**Tuning the mean nearest-neighbour distance of Se2C (rutile) by pressure**

At what pressure does Se2C (rutile) have a mean nearest-neighbour distance of 1.685 Å, within 0.001 Å? Calculations with r2SCAN+rVV10 in VASP answer this. Runs exist for 0, 1.5, 3, 4.5 and 6 GPa only.

A first calculation at 3 GPa returns 1.689 Å. Given that pressure usually brings the atoms closer together, and that the present result is too high, the search continues with 6 GPa. The value there is 1.685 Å. The search is complete after two runs, since the result lies within the tolerance.